Which of 13 crystals that contain cadmium has a minimum direct gap of 1.372 eV, within 0.060 eV? To find out, we calculate the minimum direct gap of one candidate after another with PW91 in PySCF 2.15.1. Structural relaxation had been done separately, with PBEsol, prior to the calculations reported here.

The mean atomic mass of each candidate is already known and is listed in the following table.

```json
[
  {"candidate": "CdPbSe2 (R-3m)", "mean atomic mass (u)": 119},
  {"candidate": "CdZnS2 (P3m1)", "mean atomic mass (u)": 60},
  {"candidate": "ZnCdGe2O6 (R3)", "mean atomic mass (u)": 42},
  {"candidate": "CdS (zinc blende)", "mean atomic mass (u)": 72},
  {"candidate": "Zn3CdS4 (P3m1)", "mean atomic mass (u)": 55},
  {"candidate": "CdAs (Pbca)", "mean atomic mass (u)": 94},
  {"candidate": "CdSiCS (P3m1)", "mean atomic mass (u)": 46},
  {"candidate": "CdS (wurtzite)", "mean atomic mass (u)": 72},
  {"candidate": "ZnCdSe2 (P3m1)", "mean atomic mass (u)": 84},
  {"candidate": "ZnCdSn2O6 (R3)", "mean atomic mass (u)": 51},
  {"candidate": "ZnCdSi2O6 (R3)", "mean atomic mass (u)": 33},
  {"candidate": "Cd4Te2SeS (Pm)", "mean atomic mass (u)": 102},
  {"candidate": "Cs2CdSnBr5Cl (Amm2)", "mean atomic mass (u)": 93}
]
```

The choice of candidates is guided by earlier results for crystals that contain cadmium, in which a higher mean atomic mass mostly came with a smaller minimum direct gap. The search begins with ZnCdGe2O6. Its calculated minimum direct gap is 2.055 eV. The result lies above the target. We therefore move to a higher mean atomic mass and calculate CdZnS2 (60 u), which yields 1.406 eV. The search is complete after two runs, with this crystal as the result.